Target: a shear modulus of 96 GPa for CaO (rock salt), within 1 GPa. Setting varied: pressure. Method: PBEsol in Quantum ESPRESSO 7.5. For this question, the choice is limited to 0, 4, 8, 12 and 16 GPa, since those are the only settings at which runs are possible.

Run 1 is at 0 GPa and yields 80 GPa.

We began at the edge of the range of settings, and the value fell short. The search can only continue on the remaining side, and the next candidate is 4 GPa, giving 86 GPa.

A linear estimate from the last two runs puts the target near 10.7 GPa. We run at 12 GPa, the closest available setting, and get 96 GPa.

That meets the target within the tolerance, which ends the search after three runs.